## Biaxial strain in the (001) plane as a handle on the onset of strong absorption of MoO3 (P2_1/m)

We look for the biaxial strain in the (001) plane at which MoO3 (P2_1/m) has an onset of strong absorption of 5.05 eV, within 0.01 eV, using r2SCAN+rVV10 (shifted to the M06 gap) in VASP 6.6.1. Runs are possible only at the following settings: -1.5, -1, -0.5 and 0 %.

We start at 0 % and obtain 5.20 eV.

Since the first run already used a setting at the edge of the range and gave too high a value, only one direction is left. The run with -1 % gives 5.11 eV.

A straight line through the two latest results hits the target at about -1.67 %. The closest setting is -1.5 %, with a result of 5.04 eV.

That is close enough to the target of 5.05 eV, and the search stops.